Task: determine the share of Sc replaced by Lu for which the volume per atom of ScS (rock salt) equals 18.91 Å³ to within 0.08 Å³, using r2SCAN calculations in the unnamed code. Calculations can only be run at the following settings: 0, 25, 50, 75 and 100 %.

At 100 % the result is 19.26 Å³.
The first run, at the outermost setting, gave a value that is too high. With that, the search can only move in one direction. Next comes 75 %, with a result of 18.93 Å³.
The result agrees with the target of 18.91 Å³ within the tolerance, so no further runs are needed.